# Setting the mean nearest-neighbour distance of Zr3Hf2O10 (C2/m) by shear strain between [001] and [010]

We need the shear strain between [001] and [010] that brings the mean nearest-neighbour distance of Zr3Hf2O10 (C2/m) to 2.194 Å, within 0.001 Å. Runs are made with SevenNet-0 in SevenNet 0.13.0. We can run at 0, +1.5, +3 and +4.5 % and at no other setting.

Run 1 at 0 % gives 2.205 Å.

Too high on the first run, which used an end setting. The remaining settings all lie on one side. Next: +3 %. Result: 2.194 Å.

That meets the target of 2.194 Å within the tolerance. No further runs are needed.